We seek a crystal with a bulk modulus of 59.34 GPa, within 1.00 GPa, among 14 crystals that contain cadmium. Each candidate is calculated in turn with Stillinger-Weber, using LAMMPS. Previous calculations have determined the volume per atom of all candidates. The table gives these results.

| candidate | volume per atom (Å³) |
|---|---|
| ZnCd3Se3S (Pm) | 25.6 |
| Cd4TeSeS2 (I-4) | 27.6 |
| HgCdSe2 (P-4m2) | 27.9 |
| Cd2Hg2Te3S (Pm) | 31.4 |
| Zn5CdS6 (P3m1) | 20.6 |
| CdSe (zinc blende) | 27.7 |
| Cd6TeS5 (C2) | 26.2 |
| CdHg2Te2Se (Imm2) | 31.7 |
| Cd7HgSe8 (P3m1) | 27.7 |
| Cd4TeSe2S (Pmm2) | 28.4 |
| Zn3Cd2TeS4 (Imm2) | 23.4 |
| ZnCdSeS (R3m) | 23.8 |
| Cd5Se2S3 (I-4m2) | 25.9 |
| ZnCd2Te3 (C2) | 32.0 |

In crystals that contain cadmium, the bulk modulus and the volume per atom have mostly varied in opposite directions in earlier results. The search relies on this tendency when choosing candidates.

The calculation begins with Cd2Hg2Te3S and yields 47.57 GPa.

The value falls short of the target, so the search moves to a smaller volume per atom. The next candidate, CdSe, has 27.7 Å³. It yields 53.52 GPa.

The last two results define a straight line that meets the target at a volume per atom near 24.1 Å³. The candidate ZnCdSeS, with 23.8 Å³, comes closest. The calculation gives 67.69 GPa.

A linear estimate from the last two results places the target near a volume per atom of 26.1 Å³. The closest remaining candidate is Cd6TeS5, at 26.2 Å³. Its result is 57.54 GPa.

Fitting a straight line through the last two results points to a volume per atom of about 25.8 Å³. Cd5Se2S3 is the closest candidate left, at 25.9 Å³, and gives 57.93 GPa.

The target lies above this value. The next crystal should have a smaller volume per atom, and ZnCd3Se3S, at 25.6 Å³, is chosen. Its result is 59.63 GPa.

This is the crystal that was looked for. No further candidate needs to be examined.